My goal was a lattice parameter a of 6.65 Å for Mg2Si (antifluorite), within 0.02 Å, by adjusting the share of Si replaced by Sn. I did the calculations in UPET 0.3.1 at the PET-OMAD-S level. Any run I do has to be at one of 0, 25, 50, 75 and 100 %, as no other settings are possible.

My first run, at 50 %, gave 6.53 Å. That is too low, and from one run I couldn't tell which way to go, so I tried 75 % next. It gave 6.64 Å. Close enough to the target, so I stopped here.